**Screening crystals that contain zirconium for a wanted maximum zone-centre phonon frequency without LO shift**

We look among 12 crystals that contain zirconium for a maximum zone-centre phonon frequency without LO shift of 786.5 cm⁻¹ within 20.0 cm⁻¹, calculating one candidate after another with SevenNet-l3i5 in SevenNet.

From earlier calculations, the candidates have the following mean nearest-neighbour distances.

```
candidate            mean nearest-neighbour distance (Å)
Zr3GeO8 (P4/mmm)                                    2.19
ZrTiC2 (P4/nmm)                                     2.20
Sr2ZrRuO6 (Pmna)                                    2.14
ZrSiN2O (Cc)                                        1.74
ZrHf2C2N (P-3m1)                                    2.29
ZrNb2Co7Mo3 (R3m)                                   2.49
ZrHfTi2N4 (I4/mmm)                                  2.20
Zr3HfS8 (Amm2)                                      2.57
Ba2ZrTiO6 (P4/mmm)                                  2.21
Sr3Zr2NbO9 (P4/mmm)                                 2.24
KLaZr2O6 (I-42m)                                    2.23
SrZrSnPbO6 (Pm)                                     2.17
```

Among crystals that contain zirconium, a larger mean nearest-neighbour distance has mostly gone with a lower maximum zone-centre phonon frequency without LO shift in earlier results, and the choice follows this. The first candidate is ZrHfTi2N4, with a maximum zone-centre phonon frequency without LO shift of 597.6 cm⁻¹. Too low, hence Sr2ZrRuO6, with mean nearest-neighbour distance 2.14 Å, which is smaller. It gives 824.0 cm⁻¹. The last two results, joined by a straight line, point to a mean nearest-neighbour distance near 2.15 Å. SrZrSnPbO6, at 2.17 Å, comes nearest and gives 711.5 cm⁻¹. Result: none found. The results so far and the search rule place the wanted mean nearest-neighbour distance between 2.14 Å and 2.17 Å, but no untried candidate lies in that range. Closest: Sr2ZrRuO6, with 824.0 cm⁻¹.